We search 10 crystals of space group Pm-3m for a volume per atom of 20.66 Å³, within 0.50 Å³. Each candidate is calculated in turn with PBE in VASP 6.6.1.

For all candidates, the mean atomic mass is known in advance. It is given below.

| candidate | mean atomic mass (u) |
|---|---|
| SiB6 | 13 |
| LuTi3F | 68 |
| Be3Te4 | 77 |
| Cs3Sb4Se | 121 |
| YAl3N4 | 28 |
| Be3CdTe4 | 81 |
| Ru3Sb5 | 114 |
| Li3Ta2Sb3 | 94 |
| Zr4B | 75 |
| Be6Tl | 37 |

Earlier results for crystals of space group Pm-3m show that those with a higher mean atomic mass mostly have a larger volume per atom. This guides the choice of candidate.

For SiB6, the first candidate, the volume per atom is 10.07 Å³.

This is too low. So a crystal with a higher mean atomic mass is next: Be6Tl, with a mean atomic mass of 37 u. It gives 18.58 Å³.

This lies below the target. We therefore try Zr4B, whose mean atomic mass is higher, at 75 u. Its result is 20.76 Å³.

This is the crystal that was sought.